The aim was to find, among 8 crystals that contain selenium, a crystal whose effective electron mass is 0.368 mₑ to within 0.020 mₑ. Each candidate was calculated separately using rev-vdW-DF2 in CP2K. The crystal structures had been relaxed with PBE before these calculations. The band gap of each candidate is known from earlier calculations and is listed below.

| candidate | structure | band gap (eV) |
|---|---|---|
| Pb4Te2SeS | Pmm2 | 0.365 |
| Zn3Cd2PbSe6 | Cm | 1.113 |
| KSbSe2 | P2/c | 1.026 |
| NaAuSe | Cmme | 1.737 |
| AgAuSe | Cmme | 1.338 |
| Zn4Te3Se | P-43m | 0.796 |
| GePb3Te2SeS | Pmm2 | 0.496 |
| Zn4TeSe3 | P-43m | 0.799 |

As a guide, earlier results for crystals that contain selenium suggest that a larger band gap usually goes with a larger effective electron mass, and candidates are chosen on that basis.

The calculation for AgAuSe, the first candidate, gives 0.517 mₑ.

That is too high, so the next candidate should have a smaller band gap: KSbSe2, at 1.026 eV. It gave 0.375 mₑ.

With this result, the crystal sought has been found, after two runs.